Among 8 crystals that contain cadmium, we look for a band gap of 1.137 eV, within 0.040 eV. Calculations with PW91 in Quantum ESPRESSO test the candidates one after another. All structures come from an earlier relaxation with r2SCAN.

The mean atomic mass of each candidate is already known:

| candidate | mean atomic mass (u) |
|---|---|
| Cd4P6ICl (C2) | 66.5 |
| MgCdHg2Te4 (Pmm2) | 131.0 |
| Cd6TeSe4S (Cm) | 95.8 |
| RbKCd2F6 (Fm-3m) | 46.3 |
| Cd3TeSe2 (Cmc2_1) | 103.8 |
| Cd4Bi6ICl (C2) | 155.5 |
| Cd3Se2S (Cmc2_1) | 87.9 |
| Cd2SeS (P3m1) | 84.0 |

We can use a trend here. Earlier results for crystals that contain cadmium show that the band gap is mostly smaller where the mean atomic mass is higher. This points to the next candidate. Candidate one is Cd4Bi6ICl. Its calculated band gap is 0.286 eV. Too low. We move to a lower mean atomic mass and pick MgCdHg2Te4 (131.0 u). The result is 0.233 eV. This goes against the rule of thumb. MgCdHg2Te4 moved the result away from the target. Other factors matter besides mean atomic mass. The search continues. Since the value falls short of the target, we pick Cd6TeSe4S, with a lower mean atomic mass of 95.8 u. Its result is 0.348 eV. Below target, so the search turns to a lower mean atomic mass. Cd4P6ICl has 66.5 u and gives 1.111 eV. It meets the tolerance. This crystal is the answer, found after four runs.